Using MACE-MPA-0 in MACE, we look for the biaxial strain in the (001) plane that brings the in-plane stress of TaWMo (Fmm2) to 8.666 GPa, allowing a tolerance of 0.900 GPa. It should be kept in mind that the calculations were restricted to -3, -1.5, +1.5 and +3 %.

We begin at +1.5 %, where the calculation yields 6.185 GPa. The current value is too low, and the physics offers a clear guide here: more stretching needs more tensile stress. Following this, the search turns to +3 %, where the value is 10.903 GPa. The search ends without a suitable setting. The target, 8.666 GPa, falls between the results for +1.5 % and +3 %, two adjacent settings, and neither lies within the tolerance. The nearer result is that of +3 %, at 10.903 GPa. Interpolating linearly between them suggests the target would be reached near +2.3 %.